## Finding the pressure at which InB5As6 (Amm2) reaches a target lattice parameter c

This section determines which pressure brings the lattice parameter c of InB5As6 (Amm2) to 18.8376 Å within 0.0100 Å, using rev-vdW-DF2 in VASP 6.6.1. Calculations are available only at 0, 1.5, 3 and 6 GPa.

Beginning at 3 GPa, the calculation returns 18.7924 Å.

So far the value is too low. It is known that pressure usually shortens the lattice parameters. The next run accordingly used 1.5 GPa and obtained 18.8428 Å. This satisfies the tolerance around the target 18.8376 Å, and the search concludes after two runs.